### Search among crystals of space group P3m1 for a wanted effective hole mass

This search went through 12 crystals of space group P3m1 to find one with an effective hole mass of 0.77 mₑ, within 0.05 mₑ, with the effective hole mass obtained for each candidate in turn from r2SCAN calculations in Quantum ESPRESSO. The calculations started from crystal structures that had been relaxed with PBE.

Earlier calculations had given the band gap for every candidate. The values were as follows.

| candidate | band gap (eV) |
|---|---|
| ScCuS2 | 1.202 |
| MgZn2CdS4 | 2.034 |
| Cd2HgS3 | 0.544 |
| MgZn2CdO4 | 0.796 |
| Li4S3O | 0.855 |
| ZnHgS2 | 0.618 |
| Zn3HgS4 | 1.102 |
| YAlO3 | 3.243 |
| MgHgS2 | 0.969 |
| ScAl2BP4 | 0.993 |
| B2PN | 0.693 |
| LaScO3 | 3.998 |

For crystals of space group P3m1, earlier results had shown that the band gap and the effective hole mass mostly rose together, with a larger band gap giving a larger effective hole mass. We relied on this when choosing. The calculation for the first candidate, ZnHgS2, gave 0.24 mₑ. Since the value was too low, the next candidate had a larger band gap. This was ScCuS2, with a band gap of 1.202 eV, and it gave 0.57 mₑ. That was too low, so a crystal with a larger band gap came next: MgZn2CdS4, whose band gap was 2.034 eV. It gave 0.58 mₑ. The value fell short of the target, so the search turned to a crystal with a larger band gap, YAlO3 at 3.243 eV. The result was 1.37 mₑ. At this point the search was ended. The results gathered over four runs and the rule behind the search indicated a band gap between 2.034 eV and 3.243 eV for the wanted crystal, but no candidate that had not yet been tried lay there. The closest value recorded was 0.58 mₑ, found for MgZn2CdS4.